Here we look for a crystal with a density of 8.6 g/cm³, within 0.2 g/cm³, among 11 crystals with the Heusler structure. One candidate at a time is calculated with r2SCAN+rVV10 using VASP.

As a starting point, the known mean atomic mass of every candidate is listed in the table below.

```json
[
  {"candidate": "TaAlOs2", "mean atomic mass (u)": 147.1},
  {"candidate": "ZrZnCu2", "mean atomic mass (u)": 70.9},
  {"candidate": "LiPt2Sn", "mean atomic mass (u)": 129.0},
  {"candidate": "LiGa2Pt", "mean atomic mass (u)": 85.4},
  {"candidate": "ZrZnAg2", "mean atomic mass (u)": 93.1},
  {"candidate": "TiNbMo2", "mean atomic mass (u)": 83.2},
  {"candidate": "Lu2MgGa", "mean atomic mass (u)": 111.0},
  {"candidate": "LiIn2Pt", "mean atomic mass (u)": 107.9},
  {"candidate": "LiCo2Ge", "mean atomic mass (u)": 49.4},
  {"candidate": "LiAl2Pt", "mean atomic mass (u)": 64.0},
  {"candidate": "Lu2MgTa", "mean atomic mass (u)": 138.8}
]
```

Among crystals with the Heusler structure, those with a higher mean atomic mass have mostly shown a higher density in earlier results. That rule guides the choice here. We begin with TaAlOs2. Its calculated density is 16.5 g/cm³. Because the result is too high, we choose LiAl2Pt, whose mean atomic mass of 64.0 u is lower. Its result is 7.7 g/cm³. Next, we draw a straight line through the last two results. It meets the target near a mean atomic mass of 72.5 u, so we take ZrZnCu2, the closest remaining candidate at 70.9 u, and get 8.1 g/cm³. A straight line through the last two results puts the target at a mean atomic mass of about 79.5 u. Among the crystals left, TiNbMo2 comes nearest (83.2 u), and it gives 8.5 g/cm³. Here we have found the crystal we wanted, after four runs.